The aim is to identify, among 13 crystals that contain bismuth, one with a Drude plasma energy of 7.753 eV within 0.200 eV, and to this end the candidates are calculated one at a time with PBEsol in VASP.

The table below gives the Fermi velocity of the candidates, taken from earlier calculations.

| candidate | structure | mean Fermi velocity (×10⁵ m/s) |
|---|---|---|
| TlBi2 | P6/mmm | 10.75 |
| MgMnBi | half-Heusler | 2.48 |
| BaBi3 | Cu3Au type | 8.26 |
| MgNiBi | half-Heusler | 6.79 |
| GaBi | P4/nmm | 6.14 |
| Ag2Bi | R-3m | 10.73 |
| CoCuSnBi | P3m1 | 4.92 |
| CuAgPdBi | P3m1 | 7.56 |
| LaBi | rock salt | 5.29 |
| RbBi | P4/mmm | 9.59 |
| YBi | rock salt | 7.47 |
| InBi | P4/nmm | 6.67 |
| ScBi | rock salt | 6.48 |

For crystals that contain bismuth, earlier results indicate that a higher Fermi velocity mostly comes with a higher Drude plasma energy. This relation is used to direct the search.

The search begins with CoCuSnBi, whose Drude plasma energy comes out as 4.834 eV. Because the value is below the target, BaBi3 is tried next, since its Fermi velocity of 8.26 ×10⁵ m/s is higher. It returns 6.200 eV. The result is too low, so a candidate with a higher Fermi velocity is needed, and Ag2Bi, at 10.73 ×10⁵ m/s, gives 7.301 eV. This falls short of the target, and the search therefore turns to a crystal with a higher Fermi velocity, namely TlBi2 (10.75 ×10⁵ m/s). Its result is 7.790 eV. This crystal is therefore the one that was sought, and the search ends here.